# Finding a crystal with a target bulk modulus among crystals of space group P-4m2 that contain oxygen

Among 8 crystals of space group P-4m2 that contain oxygen, I look for a bulk modulus of 91 GPa within 4 GPa. Each candidate is calculated in turn with PBE in VASP. From earlier calculations, I have the following values of mean nearest-neighbour distance for the candidates.

```
candidate   mean nearest-neighbour distance (Å)
Cu2SeO                                    2.104
Nb2AsPO10                                 1.663
ZnCdO2                                    2.069
Zn2SO                                     2.126
Rb3K3Cu2O2                                2.954
MgZnO2                                    1.991
ZnCuO2                                    1.989
Rb3K3Ag2O2                                2.975
```

In earlier results for crystals of space group P-4m2 that contain oxygen, candidates with a larger mean nearest-neighbour distance mostly showed a lower bulk modulus. I choose the next candidate accordingly.

The first candidate is ZnCdO2, for which I obtain 109 GPa. The result exceeds the target. I therefore choose Zn2SO, whose mean nearest-neighbour distance is larger at 2.126 Å, and obtain 92 GPa. This crystal matches the target of 91 GPa within the tolerance, so it is the one I was looking for. The search took two runs.